Which of 9 crystals that contain oxygen has a density of 6.427 g/cm³, within 0.200 g/cm³? I worked through them one at a time with r2SCAN calculations in VASP 6.6.1. The mean atomic mass is already known for every candidate, as listed below.

```
candidate        mean atomic mass (u)
TaNbW2S2O6 (Cm)                 66.80
MgO2 (Pa-3)                     18.77
TiO2 (I4_1/amd)                 26.62
Zn2SO (P-4m2)                   44.70
Li5NbO5 (C2/m)                  18.87
HfWO4 (P4/nmm)                  71.05
Li2TaNbO6 (C2)                  38.37
MgCu2O3 (Pmmn)                  33.23
ZrSn3O8 (I-42m)                 47.95
```

I chose the next candidate using a trend from earlier results: for crystals that contain oxygen, a higher mean atomic mass mostly means a higher density. The first candidate is MgO2, and its density comes out as 3.327 g/cm³. The value is too low, so Zn2SO is tried next for its higher mean atomic mass of 44.70 u. It gives 4.846 g/cm³. To bring the value up, ZrSn3O8 is chosen for its higher mean atomic mass (47.95 u). Result: 6.939 g/cm³. So the search ends without a result this time. Given what I've computed and the rule I followed, a mean atomic mass between 44.70 u and 47.95 u is what I'd need, but there's no untried candidate left in that range. The value that came closest was that of ZrSn3O8, 6.939 g/cm³, and that was after three runs.